The target is a Young's modulus of 44.3 GPa ± 2.0 GPa. Among 13 crystals that contain zinc, candidates are calculated one by one using SevenNet-l3i5 (SevenNet).

Earlier calculations give the formation energy of each candidate:

| candidate | structure | formation energy (eV/atom) |
|---|---|---|
| Zn7Se5S2 | R3m | −0.7375 |
| MgZn3Ge4O12 | C2 | −1.7004 |
| MgZnF4 | P-42_1m | −2.9642 |
| LaZnSbO | P4/nmm | −1.7679 |
| Mg2Zn4CdSnO8 | P1 | −1.5792 |
| ZnAlAu | half-Heusler | −0.2991 |
| MgZn2Cd2Te5 | Imm2 | −0.5508 |
| MgZn4CdO6 | Cm | −1.5510 |
| Zn2Cd2TeSe3 | Pmm2 | −0.6049 |
| Zn6Se5S | R3 | −0.7217 |
| ZnHg4Te4Se | I-4 | −0.2389 |
| ZnCd2F6 | P-3m1 | −2.2138 |
| MgZnTe2 | P3m1 | −0.6687 |

Previous results for crystals that contain zinc establish a tendency for the Young's modulus to be lower where the formation energy is higher. The search makes use of this.

1. Initial candidate: ZnCd2F6, with 53.2 GPa.
2. This is above the target, so the next candidate has a higher formation energy: LaZnSbO, with a formation energy of −1.7679 eV/atom. It gives 45.9 GPa.

This is the crystal that was sought, and the search ends.